Among 11 crystals that contain titanium, the workflow searches for one with a minimum direct gap of 2.122 eV within 0.100 eV. The minimum direct gap is obtained from r2SCAN+rVV10 calculations in the unnamed code, one candidate at a time.

Before the search begins, the mean nearest-neighbour distance of each candidate is taken from earlier calculations and listed in the table that follows.

\begin{tabular}{lrr}
\hline
candidate & structure & mean nearest-neighbour distance (Å) \\
\hline
Ba2TiPbO6 & Fm-3m & 2.174 \\
TiGe2O6 & C222 & 1.739 \\
TiTa2SnO8 & I-42m & 1.938 \\
TiZnO3 & R-3 & 1.898 \\
Sr2TiSnO6 & Fm-3m & 2.125 \\
TiS2 & R-3m & 2.419 \\
TiSnPb2O6 & Fm-3m & 2.136 \\
Ti2SiSnO8 & Cmm2 & 1.864 \\
ZrTiSnSe6 & Cm & 2.608 \\
ZrTiCo2Sb2 & P-4m2 & 2.567 \\
Ba2ZrTiO6 & P4/mmm & 2.174 \\
\hline
\end{tabular}

Earlier results for crystals that contain titanium show that those with a larger mean nearest-neighbour distance mostly have a smaller minimum direct gap. The next candidate is chosen with this in mind.

Starting with TiGe2O6, the calculated minimum direct gap is 4.842 eV. The result is above the target. The search therefore moves to a crystal with a larger mean nearest-neighbour distance, Ba2TiPbO6 (2.174 Å), which gives 2.095 eV. This crystal is the one that was looked for, so the search ends here.